# Matching a wanted transverse speed of sound within crystals of four elements

Candidates come from a set of 11 crystals of four elements, and PET-OMat-S calculations in UPET give the transverse speed of sound of each in turn until one reaches 1.064 km/s, within 0.080 km/s.

Earlier calculations provide the following values of the volume per atom for the candidates.

```
candidate     structure  volume per atom (Å³)
Ba2Zr2Ge3O12        R-3                  12.8
HfTiCoSi2         I-4m2                  15.1
HfCrSiC             R3m                  13.3
Pb4TeSeS2          P3m1                  37.6
Li2FeCoAs2        P-4m2                  14.5
Ti2FeNiSn2        P-4m2                  17.8
Ga4In2AsN5           Cm                  14.8
Zn5HgTe5S            Cm                  29.0
LaScAl2O6         P-3m1                  12.1
V2NiPdSi2           R3m                  15.1
ZrNbW2N4           Pmm2                  10.8
```

Among crystals of four elements, a larger volume per atom mostly goes with a lower transverse speed of sound, according to earlier results. The search uses this to choose among the candidates.

First, we calculate Ti2FeNiSn2 and obtain 2.345 km/s. Since the value is too high, the next choice is Zn5HgTe5S, with a larger volume per atom of 29.0 Å³. The calculation returns 1.877 km/s. To bring the result down toward the target, we choose a larger volume per atom: Pb4TeSeS2 with 37.6 Å³, giving 1.047 km/s. This crystal matches the target of 1.064 km/s, so no further candidate is needed.